Candidates are calculated one after another until one has a formation energy of -2.62 eV/atom, within 0.09 eV/atom. The pool holds 14 crystals that contain sodium. The method is WC in Quantum ESPRESSO. Each candidate has a volume per atom from earlier calculations. These values are collected in the table.

| candidate | volume per atom (Å³) |
|---|---|
| Na2Cd3Te4 (P-43m) | 33.7 |
| Ba2NaReO6 (Fm-3m) | 14.1 |
| NaAgIBr (R3m) | 27.3 |
| NaAgBrF (R3m) | 19.1 |
| NaLiCl2 (P4/mmm) | 19.8 |
| NaLiZn3Te4 (P-43m) | 27.1 |
| NaRePb2O6 (Fm-3m) | 13.3 |
| NaAlSi (P4/nmm) | 20.7 |
| NaLiBi2O6 (R32) | 12.9 |
| Na2Mg3Te4 (P-43m) | 33.8 |
| NaBr (rock salt) | 26.3 |
| NaN3 (R-3m) | 14.9 |
| BaNaRePbO6 (F-43m) | 13.7 |
| Na2TaNbO6 (Fm-3m) | 12.3 |

Among crystals that contain sodium, a larger volume per atom mostly goes with a higher formation energy. This rule comes from earlier results. It is used to pick the next candidate. The calculation for NaLiCl2 comes first. Its formation energy is -1.82 eV/atom. This is above the target. The next candidate should have a smaller volume per atom. The choice is Na2TaNbO6 (12.3 Å³), which gives -2.61 eV/atom. This crystal meets the target of -2.62 eV/atom. The search ends here.